## Protocol: selecting one of the crystals of four elements by its refractive index

I want to find, among 10 crystals of four elements, one with a refractive index of 2.01, within 0.04. I compute the candidates one after another with r2SCAN in the unnamed plane-wave code. Known values of the band gap, from earlier calculations, for each candidate:

```
candidate         band gap (eV)
Y2ScGaN4 (Cm)             1.196
Al2Ga4As3P3 (P1)          1.734
GaAgSiSe4 (I-4)           2.126
ZrHfTi2O8 (Cm)            3.799
LiSiBO4 (I-4)             7.401
MgSnPbBr6 (P312)          2.242
Cs2Ca2AsP (P4mm)          1.945
AlGaIn2P4 (Cm)            1.655
InTlTeS4 (I-4)            1.328
ZnBe3SeS3 (R3m)           2.018
```

I guide the choice by a trend seen in earlier results for crystals of four elements: those with a larger band gap mostly have a lower refractive index.

I begin with Y2ScGaN4 and obtain a refractive index of 2.87. Since the result exceeds the target, I choose ZrHfTi2O8, with a larger band gap of 3.799 eV. It yields 2.12. The value is above the target. I move to LiSiBO4, whose band gap is larger (7.401 eV), and obtain 1.62. I stopped the search after three runs. The results and the search rule point to a band gap between 3.799 eV and 7.401 eV for a crystal with a value near 2.01, yet no candidate I have not yet computed lies in this interval. Of the crystals computed, ZrHfTi2O8 came closest, with 2.12.